Which of 13 silver-doped crystals has a change in volume per atom of 4.1 %, within 0.3 %? We answer this by calculating one candidate at a time with SevenNet-l3i5 in SevenNet. The table below lists the distance to the site's neighbours of each candidate, known from earlier calculations.

```
candidate	crystal structure	defect	mean distance to neighbours (Å)
Bi	R-3m	Ag-doped, cell of 32 atoms	3.16
Hg5Te3Se2	R3m	Ag-doped, cell of 30 atoms	2.80
MgTa2O6	P4_2/mnm	Ag-doped, cell of 36 atoms	2.27
Si3GeO8	Cmmm	Ag-doped, cell of 24 atoms	2.04
CoSi	CsCl type	Ag-doped, cell of 32 atoms	2.60
HfGeO4	Cmmm	Ag-doped, cell of 24 atoms	2.16
SrGa2Te4	Cccm	Ag-doped, cell of 28 atoms	3.68
CoNi3Si8	Cmmm	Ag-doped, cell of 24 atoms	2.60
SrF2	fluorite	Ag-doped, cell of 24 atoms	2.47
Si3N4	P6_3/m	Ag-doped, cell of 42 atoms	2.02
NaBiO3	R-3	Ag-doped, cell of 30 atoms	2.45
MgCdS2	P3m1	Ag-doped, cell of 36 atoms	2.55
GeO2	P4_2/mnm	Ag-doped, −2% biaxial strain in the (001) plane, cell of 24 atoms	2.04
```

Previous results for silver-doped crystals suggest a rule we can use here: a larger distance to the site's neighbours mostly comes with a smaller change in volume per atom. We pick candidates accordingly. We begin with Ag-doped SrGa2Te4. Result: -0.9 %. The value falls short of the target. A candidate with a smaller distance to the site's neighbours is Ag-doped CoSi (2.60 Å), and its result is 4.1 %. This value matches the target of 4.1 %, so the crystal is the one sought, and we stop here.